# Which biaxial strain in the (001) plane gives CdZnS2 (P-4m2) the density we want?

I want the density of CdZnS2 (P-4m2) to come to 4.81 g/cm³, within 0.01 g/cm³, and I search for the biaxial strain in the (001) plane that achieves this with PET-OMAD-S+D3(BJ) calculations in UPET. I can only run the calculations at -2.4, -1.2, 0, +1.2 and +2.4 %, so the answer must be picked from these settings.

I start at 0 % and get 4.73 g/cm³. The current result is too low. I use the fact that stretching a crystal usually lowers its density to choose the side, and run -1.2 %. The result is 4.77 g/cm³.

A straight line through the last two runs reaches the target at about -2.4 %. The nearest setting available is -2.4 %, and it gives 4.82 g/cm³. The result lies within the tolerance, so I am done after three runs.

All runs from this section appear in the table below, in the same order as I made them.

<table>
<tr><th>strain (%)</th><th>density (g/cm³)</th></tr>
<tr><td>0</td><td>4.73</td></tr>
<tr><td>-1.2</td><td>4.77</td></tr>
<tr><td>-2.4</td><td>4.82</td></tr>
</table>